**Candidates for a given minimum direct gap from crystals of space group Fm-3m that contain oxygen**

Among 12 crystals of space group Fm-3m that contain oxygen, which one has a minimum direct gap of 4.76 eV? The tolerance is 0.07 eV. Candidates are calculated one after another with SCAN in VASP 6.6.1.

For each candidate, the mean nearest-neighbour distance is already available from earlier calculations. These values are collected in the following table.

| candidate | mean nearest-neighbour distance (Å) |
|---|---|
| SrCaHf2O6 | 2.206 |
| Ba2TiSnO6 | 2.171 |
| HfSnPb2O6 | 2.207 |
| SrCaTi2O6 | 2.100 |
| Sr2ZrPbO6 | 2.246 |
| Ba2ZrSnO6 | 2.247 |
| ZrHfPb2O6 | 2.224 |
| KYSn2O6 | 2.177 |
| SrCaZr2O6 | 2.234 |
| Ba2CaMoO6 | 2.168 |
| Ca2TiPbO6 | 2.129 |
| SrHf2PbO6 | 2.218 |

The choice of candidates follows a trend seen in earlier results for crystals of space group Fm-3m that contain oxygen. In these, a larger mean nearest-neighbour distance usually comes with a larger minimum direct gap.

1. We start with Ba2TiSnO6. The calculation gives 3.41 eV.
2. The value is below the target. The next candidate needs a larger mean nearest-neighbour distance. Ba2ZrSnO6 has 2.247 Å and gives 4.78 eV.

This crystal fulfils the target of 4.76 eV. The search is complete.